For YC2 (I4/mmm), the pressure that gives a density of 4.603 g/cm³ within 0.020 g/cm³ is determined with r2SCAN, using the unnamed plane-wave code. The available settings are limited to 0, 3, 6 and 12 GPa.

The search is started at 12 GPa, where 4.896 g/cm³ is obtained. Because pressure raises the density, and the value so far is too high, the search was moved to 6 GPa. A value of 4.706 g/cm³ was found. A straight-line estimate through the last two points gives about 2.7 GPa. The nearest available setting is 3 GPa, and it yields 4.601 g/cm³. This lies within the tolerance of the target, and the search is stopped here.